Finding the shear strain between [010] and [100] that gives SiGeO4 (Cmmm) the wanted minimum direct gap

Let's find which shear strain between [010] and [100] brings the minimum direct gap of SiGeO4 (Cmmm) to 2.72 eV, within 0.01 eV. The calculations use PBEsol in SIESTA 5.4.2. The set of possible runs is limited to 0, +1.5, +3 and +4.5 %.

At +4.5 %, the first calculation comes out at 2.77 eV.

So the opening run was at the edge of the range, and it gave too high a value. There is no room to go further out, which means every remaining candidate is on one side. We take +3 % next and get 2.72 eV.

This is close enough to the target of 2.72 eV, and we can stop.